# Finding the biaxial strain in its plane that gives ZrPI (single layer) a chosen film height

Using r2SCAN in the unnamed plane-wave code, we look for the biaxial strain in its plane that gives ZrPI (single layer) a film height of 3.149 Å, within 0.006 Å. For this question the available settings are 0, +1, +2 and +3 %, and the answer must be drawn from among them.

A first calculation at 0 % yields 3.231 Å. The first run used a setting at one end of the available range, and its value came out too high. Only the settings on one side of it therefore remain, and the next is +1 %, which gives 3.191 Å. By a linear estimate from the two latest runs the target lies at about +2.0 %, so the next run is made at +2 %, the nearest setting available. It gives 3.152 Å. The target of 3.149 Å is thus met within the tolerance, and the search ends.